**Finding the share of P replaced by As that gives Zn3Sn2PbP6 (P-4m2) a chosen mean nearest-neighbour distance**

This section looks for the share of P replaced by As at which Zn3Sn2PbP6 (P-4m2) has a mean nearest-neighbour distance of 2.448 Å. A deviation of 0.003 Å is allowed. The calculations use PET-MAD-S 1.6 in UPET 0.3.1. Results can be computed for 0, 33.3, 50, 83.3 and 100 %, but not for any other setting.

The first run, at 50 %, gives 2.455 Å. This value is too high. One run does not show which way to go. So a second run is made at 0 %. It gives 2.425 Å. A straight line through the last two runs reaches the target at about 38 %. The nearest available setting is 33.3 %. It gives 2.438 Å. The settings 33.3 % and 50 % are neighbours. The target of 2.448 Å lies between their results. Neither result is within the tolerance. The closest one is 50 %, with 2.455 Å. A straight line between the two results reaches the target at about 43 %.